Candidate selection for a required minimum direct gap among crystals of three elements

Which of 10 crystals of three elements has a minimum direct gap of 1.62 eV, within 0.10 eV? Candidates are calculated one by one, using PBEsol in GPAW 26.7.0 with local orbitals. The crystal structures were relaxed beforehand with PBE. Each candidate's mean atomic mass is known in advance, as shown here.

```
candidate	structure	mean atomic mass (u)
Ge2TeSe	R-3m	88.0
Li3VO4	Pmn2_1	17.0
HfAg4S4	I-42m	82.0
BiSbTe3	Cc	142.7
Ta3SbS10	Pm	70.4
Ga2CdTe4	I-4	108.9
ZrHf2O6	Immm	60.5
Si2N2O	Cmc2_1	20.0
CsInI2	P-3m1	125.4
NbPO5	P4/nmm	29.1
```

In crystals of three elements, earlier calculations show the minimum direct gap tending to be smaller when the mean atomic mass is higher. Candidates are chosen with this in mind. The first calculation, for Ge2TeSe, yields 0.25 eV. This is below the target, so a crystal with a lower mean atomic mass was chosen next: ZrHf2O6, whose mean atomic mass is 60.5 u. It gives 3.30 eV. The straight line through the two latest results meets the target at a mean atomic mass of about 75.6 u. Among the remaining crystals Ta3SbS10, with 70.4 u, is closest, and its result is 0.27 eV. Outcome: no match found. The guiding rule, taken together with the results so far, places the mean atomic mass of the required crystal between 60.5 u and 70.4 u. No untried candidate lies in that interval. Closest result recorded: Ta3SbS10, with 0.27 eV.